This search aims to identify, among 9 crystals that contain oxygen, one whose degree of spin polarisation near the Fermi level equals 24.3 % within 3.0 %. The degree of spin polarisation near the Fermi level of each candidate is computed individually with LDA in CP2K. Structural relaxation had been performed separately, with PBEsol, before the values reported here were computed. The mean atomic mass is already known for each candidate and is listed in the following table.

```
candidate,structure,mean atomic mass (u)
NiSbO3,R3c,45.69
La2AlNiO6,P4/mmm,45.95
BiFeO3,R3m,62.56
LaVO3,cubic perovskite,47.57
Ti2MnCuO6,R3,31.02
La2NiSiO6,P4/mmm,46.06
Na5NiSO2,P4/mmm,26.41
TiVO4,Cmmm,27.13
TiFeO3,R3c,30.34
```

For crystals that contain oxygen, the degree of spin polarisation near the Fermi level is mostly lower where the mean atomic mass is higher, according to earlier results. This relation informs the selection.

The first crystal taken up is Na5NiSO2, and its degree of spin polarisation near the Fermi level is found to be 100.0 %. Since the value exceeds the target, the next candidate should have a higher mean atomic mass. The calculation for LaVO3, whose mean atomic mass is 47.57 u, gives 22.3 %. This lies within the tolerance, and the crystal is accordingly the one being looked for.